We looked for the pressure at which InSbS4 (Cmmm) has a lattice parameter c of 3.797 Å, to within 0.002 Å, using PBEsol in GPAW. The possible settings were 0, 2, 4, 6 and 8 GPa, and runs were restricted to these.

At 0 GPa, the first calculation gave 3.836 Å. Because pressure usually shortens the lattice parameters and the last result was too high, the next setting followed directly: 4 GPa. Its run gave 3.818 Å. Following a straight line through the last two points, the target should be reached near 8.7 GPa. We used 8 GPa, the nearest available setting, and obtained 3.798 Å. With that, the target was met and the search was closed.